The question is at which biaxial strain in the (001) plane the volume per atom of Ba2SnPbO6 (Fm-3m) reaches 16.494 Å³, within 0.050 Å³. I answer it with PBE calculations in CP2K 2026.2. The protocol allows runs at -2, -1, 0, +1 and +2 % and at no other settings.

Run 1 is at 0 %. It gives 15.979 Å³. So far the value is too low. It is known that stretching a crystal usually gives it more volume. I therefore choose +2 % as the next setting and obtain 16.477 Å³. This is within the tolerance, so I stop here.